To find the biaxial strain in the (001) plane that gives TiH (P4_2/mmc) a mean nearest-neighbour distance of 1.8815 Å within 0.0020 Å, I ran PBE calculations in VASP. The setup allows runs at -1.5, 0, +1.5 and +3 % and at no other settings.

I started at 0 %, which gives 1.8693 Å. The value so far is too low. Since stretching a crystal usually moves its atoms apart, the next run was +3 %, which gave 1.8853 Å. With the target between the results at 0 % and +3 %, the next setting is +1.5 %, giving 1.8775 Å. Between the neighbouring settings +1.5 % and +3 %, the result crosses 1.8815 Å, but neither one is within the tolerance. So no available setting meets the target. The closest result is 1.8853 Å, from +3 %. Linear interpolation puts 1.8815 Å at about +2.3 %.